The objective is to find, among 9 films that contain ruthenium, a crystal whose density of states near the Fermi level is 0.93 states/eV per atom within 0.03 states/eV per atom. Each candidate is calculated separately with r2SCAN in the unnamed code. The table below lists the mean nearest-neighbour distance of each candidate, as known from earlier calculations.

<table>
<tr><th>candidate</th><th>crystal structure</th><th>film</th><th>mean nearest-neighbour distance (Å)</th></tr>
<tr><td>Rh2Ru5(100)</td><td>C2/m</td><td>4.4 Å</td><td>2.501</td></tr>
<tr><td>Al3CuRu2(110)</td><td>P4/mmm</td><td>8.6 Å</td><td>2.521</td></tr>
<tr><td>Nb7Ru(100)</td><td>I4/mmm</td><td>9.1 Å</td><td>2.712</td></tr>
<tr><td>RuWN(100)</td><td>P4/nmm</td><td>4.2 Å</td><td>1.996</td></tr>
<tr><td>RuOsB4(110)</td><td>Pmm2</td><td>9.7 Å</td><td>1.903</td></tr>
<tr><td>Al6Ni5Ru5Ge4(110)</td><td>–</td><td>10 Å, Ge at the surface</td><td>2.500</td></tr>
<tr><td>Al3NiRu(100)</td><td>I4mm</td><td>7.6 Å</td><td>2.459</td></tr>
<tr><td>LuRuB4(010)</td><td>Pbam</td><td>17.1 Å</td><td>1.950</td></tr>
<tr><td>RuB2(100)</td><td>Pmmn</td><td>8.5 Å</td><td>1.884</td></tr>
</table>

Earlier results for films that contain ruthenium show that those with a larger mean nearest-neighbour distance mostly have a higher density of states near the Fermi level. This guides the choice of the next candidate.

The search begins with Al3NiRu(100). Its density of states near the Fermi level is calculated as 0.44 states/eV per atom. With the result too low, a candidate with a larger mean nearest-neighbour distance is selected, namely Nb7Ru(100) at 2.712 Å. It yields 0.94 states/eV per atom. The search is therefore complete, with this crystal as the result after two runs.